Which of 9 crystals that contain erbium has a volume per atom of 12.51 Å³, within 2.00 Å³? Each candidate is calculated in turn. The calculations use PBE in VASP.

The table below gives the known mean atomic mass of each candidate.

```
candidate  structure  mean atomic mass (u)
Er4Br         I4/mmm                   150
Er2AlAs3       P-4m2                    98
ErSc2Sb3        R-3m                   104
BaErB4        P6/mmm                    58
ErInC           Pmmm                    98
Ba4Er           P31m                   143
Ba4Er          P-62m                   143
Er3RuC      P6_3/mmc                   123
Ba4Er         I4/mmm                   143
```

The candidates are crystals that contain erbium. For such crystals that contain erbium, earlier results link a higher mean atomic mass with a larger volume per atom in most cases. The choice relies on this link.

1. A first calculation for Er2AlAs3 gives 21.36 Å³.
2. Too high. The next pick is BaErB4, whose mean atomic mass is lower, at 58 u. The result is 13.62 Å³.

The match is found. The search ends here, after two runs.